Among 15 crystals of space group R3m that contain selenium, we look for a formation energy of −0.3130 eV/atom within 0.0200 eV/atom, running PBE calculations in the unnamed plane-wave code for one candidate at a time.

For every candidate, the mean atomic mass is known in advance. The table lists it.

```
candidate,mean atomic mass (u)
HgPbTeSe,153.6
Pb4TeSe3,149.2
MgMnSe2,59.3
Cd3Hg2Se2S3,99.3
Hg2Pb2SeS3,123.8
ZnBe3Se3S,45.2
MnZnSe2,69.6
SnPbSeS,109.2
Cd2Hg2SeS3,100.1
Na3SbSe3S,57.5
Cd2TeSe,107.8
Zn2Hg2Te3Se,124.2
Cd5Te4Se,115.1
Cd2Hg2Te3Se,136.0
Ge4TeSe3,81.9
```

For crystals of space group R3m that contain selenium, earlier results show that the formation energy mostly rises with the mean atomic mass, with a higher mean atomic mass giving a higher formation energy. This steers the search.

For Na3SbSe3S, the first candidate, we get −0.7400 eV/atom. The last value lies below the target, so the next candidate needs a higher mean atomic mass. We choose Zn2Hg2Te3Se (124.2 u), which gives −0.3119 eV/atom. Zn2Hg2Te3Se meets the target with −0.3119 eV/atom, after two runs.